We require a crystal, from 10 crystals that contain sulfur, whose minimum direct gap is 4.1 eV (tolerance 0.1 eV). Each candidate is calculated in turn with VASP 6.6.1 at the G0W0@PBEsol level. The crystal structures were relaxed beforehand with PBE.

For guidance, the mean atomic mass of each candidate, already known, is tabulated below.

| candidate | mean atomic mass (u) |
|---|---|
| Mg3HgS4 (P3m1) | 50.2 |
| Zn2SeS (P3m1) | 60.4 |
| Zn3SeS2 (P3m1) | 56.5 |
| ZnCdSeS (Pmm2) | 72.2 |
| Pb4Se3S (Pm-3m) | 137.2 |
| YTlS2 (R-3m) | 89.4 |
| Li3PS4 (I-42m) | 22.5 |
| NaNbS2 (P6_3/mmc) | 45.0 |
| K2S (antifluorite) | 36.8 |
| TlBiS2 (R-3m) | 119.4 |

For crystals that contain sulfur, previous results indicate that the minimum direct gap is mostly smaller where the mean atomic mass is higher. The choice of the next candidate follows this trend.

First candidate: Li3PS4, giving a minimum direct gap of 4.6 eV. Being too high, this points towards a higher mean atomic mass. The candidate K2S, with a mean atomic mass of 36.8 u, gives 4.1 eV. This crystal fits the target, and the search stops here.